At what share of Ag replaced by Au does LiAg3 (Fmmm) have a density of 13.49 g/cm³, within 0.30 g/cm³? This is determined by calculation, using LDA in VASP 6.6.1. For this study, calculations are possible at 0, 33.3, 66.7, 83.3 and 100 % and at no other setting.

Starting at 33.3 %, the value obtained is 11.32 g/cm³. The value is below the target. With only one point the direction is unknown, so we tried 83.3 %, which gives 14.80 g/cm³.

A straight line through the last two runs reaches the target at about 64 %. The nearest available setting is 66.7 %, which gives 13.64 g/cm³. The result is within tolerance of the target of 13.49 g/cm³, and the search closes here.